### Adjusting share of S replaced by Se to reach a chosen maximum zone-centre vibration frequency in Sc4S3O3 (R32)

This search looks for the share of S replaced by Se at which Sc4S3O3 (R32) reaches a maximum zone-centre vibration frequency of 416 cm⁻¹, within 3 cm⁻¹. I ran the calculations with PBE in the unnamed plane-wave code. I can only run calculations at the following settings: 0, 33.3, 66.7 and 100 %.

Starting point: 33.3 %, result 433 cm⁻¹. The value is above the target. To find the direction, I tried 100 %, which gave 391 cm⁻¹. A straight line through the last two runs reaches the target at about 60 %. The nearest available setting is 66.7 %, which gave 414 cm⁻¹. The result lies within the tolerance of the target, so no further runs are needed.